This entry searches 10 crystals that contain molybdenum for a volume per atom of 13.91 Å³. A deviation of 0.60 Å³ is accepted. Each candidate is calculated in turn with PBE in VASP 6.6.1. For each candidate, the mean atomic mass is known in advance:

| candidate | structure | mean atomic mass (u) |
|---|---|---|
| MoBr6 | C2/m | 82 |
| MoSi6 | Fm-3m | 38 |
| VMo3S8 | P-3m1 | 50 |
| Mo2Si5 | R-3m | 47 |
| RuMoB4 | P6/mmm | 40 |
| MoH6 | Fm-3m | 15 |
| MoBr3 | Fm-3m | 84 |
| Ir2Mo3 | Pm-3m | 134 |
| NaLaMnMoO6 | P-1 | 41 |
| MoSi7 | C2 | 37 |

For crystals that contain molybdenum, the mean atomic mass and the volume per atom tend to rise together. A higher mean atomic mass usually means a larger volume per atom. The search uses this pattern.

For MoBr3, the first candidate, the volume per atom is 21.04 Å³.

The target is lower. Hence VMo3S8 is tried, whose mean atomic mass is lower at 50 u. Its value is 20.02 Å³.

The value is too high. The search moves to a lower mean atomic mass. For MoH6, with 15 u, the result is 5.21 Å³.

If the last two results are joined by a straight line, the target corresponds to a mean atomic mass of roughly 36 u. Among those not yet calculated, MoSi7 (37 u) is nearest, and the result is 15.52 Å³.

The search ends without a match. The results so far and the rule that guided the search place the wanted mean atomic mass between 15 u and 37 u. No untried candidate has a mean atomic mass in that range. The closest result was that of MoSi7, at 15.52 Å³.